We looked for the pressure at which the mean nearest-neighbour distance of ZnS (P6_3mc) comes to 2.3486 Å, allowing a tolerance of 0.0030 Å. Each run used MACE-MPA-0 in MACE 0.3.16. Calculations are available only at the following settings: 0, 1.5, 3 and 4.5 GPa.

The first run, at 1.5 GPa, gives 2.3429 Å. The value so far is too low. Since pressure usually brings the atoms closer together, the next setting to try is 0 GPa, which gives 2.3591 Å. No setting reaches the target within the tolerance. The target of 2.3486 Å lies between the results for 0 GPa and 1.5 GPa, which are neighbours, but neither is close enough. The nearer one is 1.5 GPa, with 2.3429 Å. A straight line between the two results would hit the target at about 1.0 GPa.